Search over 15 crystals of space group Pmmm. Target formation energy: -2.425 eV/atom within 0.080 eV/atom. Each candidate is a separate PBEsol calculation in VASP. Table of mean nearest-neighbour distances, one per candidate, from earlier calculations:

| candidate | mean nearest-neighbour distance (Å) |
|---|---|
| MgHg3O4 | 2.2333 |
| Pb4Te2SeS | 3.1031 |
| Ti2GaRh | 2.7049 |
| Ti4CN3 | 2.1069 |
| SrCaZrPtO6 | 2.1523 |
| InSnBrO3 | 2.1155 |
| HfNbW2O8 | 2.0043 |
| Al7Cu | 2.7367 |
| HfSiGeSnO8 | 1.9245 |
| Mg3CdTe2Se2 | 2.8463 |
| Zr2HfMoB8 | 2.0213 |
| TiPdSi2 | 2.6447 |
| Sc2ZrAs2S2 | 2.5928 |
| Hf4AlGa3 | 2.9012 |
| Ba2NbRuO6 | 2.1470 |

Known trend for crystals of space group Pmmm: mean nearest-neighbour distance and formation energy mostly rise together. The choice of candidates follows this. Candidate 1 is InSnBrO3. The calculated formation energy is -1.098 eV/atom. The value is too high, so the search moves to a smaller mean nearest-neighbour distance. HfNbW2O8 has 2.0043 Å, and its result is -2.431 eV/atom. The target was -2.425 eV/atom. This crystal meets it. No further candidates are needed.